The aim is to find the biaxial strain in the (100) plane at which FeAsS (P2_1/c) has a mean nearest-neighbour distance of 2.2357 Å, within 0.0030 Å. The runs use PET-OMat-S in UPET. Calculations are available only at -3, -2, -1 and 0 %.

The first run is made at -1 %. The result is 2.2413 Å. The result so far was too high. Since stretching a crystal usually moves its atoms apart, the next run used -2 %. It gave 2.2257 Å. The search found no setting within the tolerance. The target of 2.2357 Å falls between the results for -2 % and -1 %. No setting lies between these two. The best result is that for -1 %, 2.2413 Å. A linear estimate puts the target at about -1.4 %.